Finding the strain along [100] under uniaxial stress at which Al2Ga2AsN3 (Pm) reaches a target uniaxial stress

Sought: the strain along [100] under uniaxial stress that brings the uniaxial stress of Al2Ga2AsN3 (Pm) to -4.588 GPa, within 0.400 GPa. Each run uses PBEsol in VASP 6.6.1. The choice is limited to -2, -1, +1 and +2 %, since calculations are possible at these settings and at no others.

First, +2 %: the run gives 4.320 GPa. It is known that more stretching needs more tensile stress. Because the current value is too high, the next run used +1 % and obtained 2.171 GPa. The last two runs, joined by a straight line, point to about -2.1 %. At -2 %, the nearest available setting, the result is -4.483 GPa. This is within the tolerance. The search is complete after three runs.